Among 11 crystals that contain silicon, one with a minimum direct gap of 6.471 eV is sought. The tolerance is 0.200 eV. Calculations use mBJ in VASP 6.6.1 and cover one candidate per run. The calculations used structures relaxed earlier with r2SCAN. The candidates and their known mean atomic masses are as follows.

| candidate | structure | mean atomic mass (u) |
|---|---|---|
| HfSiGeO6 | P2 | 41.7 |
| LuScSi2O7 | C2/c | 35.3 |
| ZrSiGeO6 | P2 | 32.0 |
| Hf3SiGe2N8 | Pm | 58.6 |
| Mg2SiO4 | Pnma | 20.1 |
| Si3Sn3N8 | R3 | 39.5 |
| Al2SiO5 | P-1 | 20.3 |
| Si3Ge | P2/m | 39.2 |
| Cd2SiO4 | I4/mmm | 45.3 |
| TiSiGeO6 | P2 | 27.2 |
| Cu2HgSiTe4 | I-42m | 108.3 |

Earlier results cover crystals that contain silicon. Within this group, the minimum direct gap is mostly smaller when the mean atomic mass is higher. This trend guides the next choice.

1. The first candidate is Al2SiO5. Its minimum direct gap comes out as 7.750 eV.
2. The value lies above the target. So the next candidate should have a higher mean atomic mass. ZrSiGeO6 is chosen, at 32.0 u. Its result is 6.592 eV.

This crystal matches the target of 6.471 eV. The search is complete after two runs.